Finding, among crystals of space group Pm-3m, a crystal that meets a required elastic constant C11

Which of 13 crystals of space group Pm-3m has an elastic constant C11 of 120 GPa, within 10 GPa? Calculations with PBE in VASP answer this, one candidate at a time. Previous calculations have already established the volume per atom of the candidates, and these values are listed here.

| candidate | volume per atom (Å³) |
|---|---|
| Sc3GaSi | 24.6 |
| Bi | 35.2 |
| MgZn3Se4 | 19.8 |
| Sc3GaC | 18.0 |
| ZnCo3C | 10.4 |
| Sc3GaGe | 25.3 |
| Si | 16.2 |
| HgPd3C | 14.8 |
| K8SeO3 | 26.7 |
| Ta3MoC4 | 11.0 |
| Ca3PbF8 | 15.0 |
| Ca3GeS | 29.1 |
| YGa3N4 | 11.5 |

Earlier results for crystals of space group Pm-3m show that those with a larger volume per atom mostly have a lower elastic constant C11. This guides the choice among the candidates. The first candidate is Si, whose elastic constant C11 comes out as 203 GPa. The value is above the target, and the next candidate is therefore MgZn3Se4, whose volume per atom of 19.8 Å³ is larger. Its result is 112 GPa. With this value inside the tolerance, the crystal in question has been found.